Using GPAW with GLLB-SC, the effective electron mass is calculated for candidates from 13 crystals that contain thallium, one at a time, until one reaches 0.588 mₑ within 0.010 mₑ. Each structure had already been relaxed with PBEsol, and these calculations were performed on the resulting geometries. The candidates and their minimum direct gap, as obtained in earlier calculations, are tabulated below.

| candidate | structure | minimum direct gap (eV) |
|---|---|---|
| Tl2SiF6 | Fm-3m | 8.09 |
| TlBiCl4 | Cmmm | 3.21 |
| YTlS2 | R-3m | 3.78 |
| TlBiI4 | Cmmm | 1.89 |
| TlPbBrCl2 | Pmma | 3.93 |
| ZnTl2GeSe4 | I-42m | 1.08 |
| TlPbI2Br | P2_1/m | 3.17 |
| TlCl | Cmcm | 4.02 |
| Tl2SnSe3 | P-1 | 1.49 |
| Tl3AsS3 | R3m | 1.75 |
| InTlTe2 | I4/mcm | 0.98 |
| Tl2ICl | Amm2 | 2.83 |
| TlBiBr4 | Cmmm | 2.50 |

Among crystals that contain thallium, a larger minimum direct gap has mostly gone with a larger effective electron mass in earlier results. This trend is used to choose which candidate to try. First to be calculated is InTlTe2, with an effective electron mass of 0.172 mₑ. With the value below the target, a candidate with a larger minimum direct gap is needed, and TlCl (4.02 eV) gives 0.334 mₑ. The value falls short of the target, so the next candidate should have a larger minimum direct gap. Tl2SiF6, at 8.09 eV, gives 0.593 mₑ. This meets the target of 0.588 mₑ to within tolerance, and the search among the crystals ends.